Screening crystals of two elements for a target mean nearest-neighbour distance

One candidate at a time, optB88-vdW runs in SIESTA look for a crystal among 10 crystals of two elements with a mean nearest-neighbour distance of 1.75 Å, within 0.05 Å. Below, the mean atomic mass of each candidate, known in advance.

| candidate | mean atomic mass (u) |
|---|---|
| TiNi (CsCl type) | 53 |
| CdO (P4_2/mnm) | 64 |
| In2Se3 (R-3m) | 93 |
| NbN (WC type) | 53 |
| Sr3As2 (Fdd2) | 83 |
| TaSi (P6_3/mmc) | 105 |
| Na3Sb (P6_3/mmc) | 48 |
| SiO2 (P4_2/mnm) | 20 |
| GeO2 (P4_2/mnm) | 35 |
| YPb3 (Cu3Au type) | 178 |

For crystals of two elements, earlier results suggest that the mean nearest-neighbour distance is mostly larger where the mean atomic mass is higher, so the choice follows the mean atomic mass.

The first candidate, In2Se3, gives 2.77 Å. To come down, the next choice is SiO2, whose mean atomic mass of 20 u is lower. It gives 1.78 Å. That matches the target of 1.75 Å, so this is the crystal sought, found after two runs.